# A target substitution energy among cadmium-doped crystals

A substitution energy of 3.811 eV, within 0.100 eV, is sought among 8 cadmium-doped crystals. Candidates are calculated one after another with PBE in VASP. Earlier calculations give the change in volume per atom of each candidate. The table below lists them.

| candidate | crystal structure | defect | change in volume (%) |
|---|---|---|---|
| LiAg2Sn | Heusler | Cd-doped, cell of 32 atoms | 1.0 |
| InSb | zinc blende | Cd-doped, cell of 32 atoms | -0.4 |
| LiRhO2 | Fd-3m | Cd-doped, cell of 32 atoms | 4.9 |
| GaInSbP | R3m | Cd-doped, cell of 28 atoms | 0.1 |
| Al4W | Cm | Cd-doped, cell of 30 atoms | 1.2 |
| ZnAl3 | Cu3Au type | Cd-doped, cell of 32 atoms | 1.4 |
| Al3CoAg2 | P3m1 | Cd-doped, cell of 24 atoms | 1.9 |
| LaYAlGaO6 | R3 | Cd-doped, cell of 40 atoms | 5.1 |

In cadmium-doped crystals, the change in volume per atom and the substitution energy mostly rise together, as earlier results show. Those with a larger change in volume per atom thus tend to have a higher substitution energy. This guided the search.

The first candidate is Cd-doped Al3CoAg2. Its substitution energy is 1.129 eV. The value is too low. The search moves to a larger change in volume per atom. Cd-doped LiRhO2, with 4.9 %, gives 3.851 eV. This crystal is the one sought. The search needed two runs in total.